We search 11 crystals of two elements for a maximum atomic spin moment of 0.65 μB, within 0.10 μB, calculating one candidate at a time with optB88-vdW in SIESTA 5.4.2. Before these calculations, we relax the crystal structures with PBE. We already know the density of states near the Fermi level of each candidate from previous calculations. The values are as follows.

| candidate | structure | DOS within 0.2 eV of the Fermi level (states/eV per atom) |
|---|---|---|
| NiAu | R-3m | 1.254 |
| Fe7Ni | Cmmm | 0.991 |
| CoCu | R-3m | 0.993 |
| FeAu4 | R-3m | 0.602 |
| NiPt | R-3m | 1.524 |
| NiRu | Cmmm | 1.831 |
| V2O3 | R-3c | 0.974 |
| FePt3 | Cu3Au type | 1.101 |
| NiCu | P4/nmm | 1.099 |
| CoPt | R-3m | 1.122 |
| Ni5Pt | P2/m | 1.681 |

Earlier results on crystals of two elements point to a trend: where the density of states near the Fermi level is higher, the maximum atomic spin moment is mostly smaller. This trend guides the choice. We start with FePt3, whose maximum atomic spin moment comes out at 3.28 μB. Too high. A higher density of states near the Fermi level should help, so we try NiRu (1.831 states/eV per atom) and get 0.00 μB. We fit a straight line to the last two results and read off a density of states near the Fermi level of about 1.686 states/eV per atom. Next is Ni5Pt, whose density of states near the Fermi level of 1.681 states/eV per atom is closest. It gives 0.70 μB. So this is the crystal we want. The search takes three runs in total.